For BaZrO3 (cubic perovskite), the biaxial strain in the (110) plane is sought that brings the band gap to 2.80 eV, within 0.01 eV, using PBE calculations in PySCF 2.15.1. Calculations are available only at 0, +0.8, +1.6 and +2.4 %.

The first run, at 0 %, gives 3.08 eV. Starting from an end of the range gave a value that was too high. All remaining settings lie on one side, and +1.6 % is next. The result is 2.90 eV. A straight line through the last two runs reaches the target at about +2.49 %. The nearest available setting, +2.4 %, gives 2.81 eV. This is within the tolerance, so the search ends.